# TaMo3Se8 (P-6m2): biaxial strain in the (0001) plane needed for a chosen in-plane stress

This search looks for the biaxial strain in the (0001) plane that brings the in-plane stress of TaMo3Se8 (P-6m2) to 1.8 GPa, within 0.4 GPa, using r2SCAN+D3(BJ) in VASP. Possible settings: -1.6, -0.8, +0.8 and +1.6 % only.

First run at +1.6 % gives 3.4 GPa. Current result too high, and more stretching needs more tensile stress, so the search moves to -0.8 %. Result: -1.8 GPa. A linear estimate from the last two runs points to about +0.86 %. The closest available setting, +0.8 %, gives 1.8 GPa. Target reached within the tolerance after three runs, so no further runs are needed.